Adjusting the biaxial strain in the (100) plane to give In2AsP (P-4m2) a chosen strain normal to the plane

The aim is a strain normal to the plane of -1.1 % for In2AsP (P-4m2), within 0.1 %, by changing the biaxial strain in the (100) plane. Each setting was calculated with LDA, using GPAW 26.7.0. One thing to be aware of is that the setting cannot be varied freely. Runs are possible at -2, -1, +1 and +2 % and at no other values.

Starting at -1 %, the value is 0.8 %. The current result is too high, and a crystal that is stretched in a plane usually gets thinner across it. Putting those two together, the next setting to try was +1 %. It gave -0.7 %. Drawing a straight line through the last two results puts the target at roughly +1.5 %. The closest setting I could use is +2 %, and it gives -1.3 %. The search ends without a match. The target of -1.1 % falls between the results for the neighbouring settings +1 % and +2 %, and both miss it by more than the tolerance. +2 % comes closest, with -1.3 %. Interpolating linearly, the target would be reached at roughly +1.7 %.